## Finding the uniaxial strain along z at which BaAg2GeS4 (I-42m) reaches a set energy above the undeformed crystal

The task is to find the uniaxial strain along z at which BaAg2GeS4 (I-42m) has an energy above the undeformed crystal of 1.9 meV/atom, to within 0.2 meV/atom. I use PBEsol in the unnamed plane-wave code for the runs. Runs are possible at -3, -2.25, -1.5 and -0.75 %, and at no settings outside this list.

At -3 %, the first calculation yields 3.5 meV/atom. So far the result has been too high. The energy rises as the crystal is deformed further, which is why I chose -2.25 % for the next run. The result was 1.9 meV/atom. The search is complete after two runs, as the result falls within the tolerance.